Question: which of 14 crystals that contain niobium has a density of states near the Fermi level of 0.91 states/eV per atom, within 0.03 states/eV per atom? The density of states near the Fermi level is calculated with r2SCAN in the unnamed code, one candidate at a time.

Earlier calculations give the volume per atom of each candidate:

```
candidate,structure,volume per atom (Å³)
Nb4WMo5,P4/mmm,16.50
Nb2W,CdI2 type,17.14
NbGa2,P6_222,16.69
Nb4W5,P-3m1,16.71
TiTa2NbGe4,I-4m2,17.76
TaNb4CN4,P3m1,10.96
LiZrNbCo,Pmm2,15.73
NbSi4C5,P3m1,11.14
TaNbMoC2,R3m,12.38
Nb2W,I4/mmm,17.21
TaNb3,P4/mmm,18.03
TaNb2VC4,I-4m2,10.72
TiTaNb2C4,I-4m2,10.96
NbAl2,I4/mmm,16.27
```

The choice uses a trend from earlier results for crystals that contain niobium: where the volume per atom is larger, the density of states near the Fermi level is mostly higher.

First candidate: Nb4W5, with 0.54 states/eV per atom.

The value falls short of the target, so the choice moves to a larger volume per atom. TaNb3 (18.03 Å³) gives 1.43 states/eV per atom.

By a straight line through the last two points, the target lies near a volume per atom of 17.26 Å³. Nb2W (I4/mmm), with 17.21 Å³, comes closest and gives 0.95 states/eV per atom.

A straight line through the last two results puts the target at a volume per atom of about 17.14 Å³. Of those left, Nb2W (CdI2 type) (17.14 Å³) is nearest and gives 0.92 states/eV per atom.

This matches the target of 0.91 states/eV per atom, so this crystal is the one sought. The search ends after four runs.